We want the share of Rh replaced by Al at which ScRh3 (Cu3Au type) has a volume per atom of 16.3 Å³, give or take 0.1 Å³. To find it we run PBEsol calculations with VASP. We're limited here, because the only settings available for a run are 0, 33.3, 66.7, 83.3 and 100 %.

Our opening run at 100 % yields 16.9 Å³. The first run lay at the limit of the available settings, and its value is too high. Of the settings left, 66.7 % is taken next. The result is 15.8 Å³. The linear estimate from the last two runs is about 82 %. We take 83.3 %, as close as we can get, which gives 16.3 Å³. That result is within the tolerance, and the search ends.